We determine the shear strain between [001] and [110] for which the mean nearest-neighbour distance of InAs (zinc blende) equals 2.6183 Å within 0.0008 Å, and we do so by running GFN1-xTB calculations in tblite 0.8.0. Only the settings 0, +2.25, +4.5 and +6.75 % are open to us for calculations.

We begin with a run at 0 %, which gives 2.6347 Å. I start at one end of the range, and the result is too high. This leaves settings on one side only. With +4.5 %, the value becomes 2.6231 Å.

From a linear estimate based on the last two runs, we expect the target near +6.4 %. We run at +6.75 %, the closest available setting, and obtain 2.6180 Å. The search stops here, with three runs in total, because this value matches 2.6183 Å closely enough.